The workflow calculates the substitution energy of 9 arsenic-doped crystals, one at a time. It stops when a result lies within 0.020 eV of 1.345 eV. The calculations use PBE+D3(BJ) in VASP. Earlier calculations give the change in volume per atom for every candidate. They are listed below.

```
candidate    crystal structure                                                                defect  change in volume (%)
Hf3SeS5                   P3m1                                            As-doped, cell of 36 atoms                  −0.1
ZrHfTi2Se8                P2/m                                            As-doped, cell of 24 atoms                  −1.4
Ga3InSe3S                 P3m1                                            As-doped, cell of 32 atoms                  −1.3
GaInTeSe                   R3m  As-doped, −2.4% biaxial strain in the (0001) plane, cell of 28 atoms                  −2.4
Bi2Sb2Se3S3                R3m                                            As-doped, cell of 30 atoms                  −1.2
ZrTeSe                   P-3m1                                            As-doped, cell of 24 atoms                  −0.6
WMo3Se5S3                 P3m1                                            As-doped, cell of 36 atoms                  −0.2
GaIn3Se2S2                P3m1                                            As-doped, cell of 32 atoms                  −0.7
Ta2Se3S                   P3m1                                            As-doped, cell of 24 atoms                  −1.6
```

For arsenic-doped crystals, earlier results show a trend. Where the change in volume per atom is larger, the substitution energy is mostly higher. The choice of candidates follows this trend.

The search begins with As-doped ZrHfTi2Se8, which gives a substitution energy of 1.729 eV. Since the value is too high, the next crystal needs a smaller change in volume per atom. As-doped GaInTeSe has a change in volume per atom of −2.4 %. Its calculated value is 1.365 eV. This crystal is the one that was looked for. The search ends here.